Question: at what biaxial strain in the (001) plane does the minimum direct gap of TiSiN2O (Cc) reach 2.43 eV, within 0.01 eV? I answered this with LDA calculations in SIESTA 5.4.2. Only -1.2, 0, +1.2 and +2.4 % can be run, and nothing in between.

A first run at 0 % yields 2.52 eV. The value is above target. To find the direction, a second run at −1.2 % gives 2.61 eV. The last two runs, joined by a straight line, reach the target at roughly +1.2 %. At +1.2 %, the nearest possible setting, the result is 2.43 eV. The target was 2.43 eV, and this result is within the tolerance, which ends the search.